Search for a target minimum direct gap among crystals of space group P3m1 that contain selenium

Which of 11 crystals of space group P3m1 that contain selenium comes to a minimum direct gap of 0.819 eV, within 0.030 eV, was determined through successive PBEsol calculations in Quantum ESPRESSO, one candidate per run. The following table lists the candidates with their previously known mean atomic masses.

```
candidate,mean atomic mass (u)
MgZn5Se6,68.8
Zn3CdSe4,78.1
BeCd3Se2S2,71.0
Zn6Cd2Se3S5,63.4
Zn3Cd3SeS5,64.4
MgCdTeSe,85.8
Be2Cd2TeSe3,75.9
Mg3Zn2CdSe6,65.8
HgPbSeS,129.7
LiSbSe2,71.7
ZnCd2Se3,87.9
```

In earlier results for crystals of space group P3m1 that contain selenium, the minimum direct gap mostly falls as the mean atomic mass rises, and this relation guided which candidate came next. Starting with MgCdTeSe, the calculation gives a minimum direct gap of 0.755 eV. The result lies below the target, and the search moves to a lower mean atomic mass. For Zn3CdSe4 (78.1 u) the calculation yields 0.801 eV. This crystal is therefore the one that was sought, and the search ended there.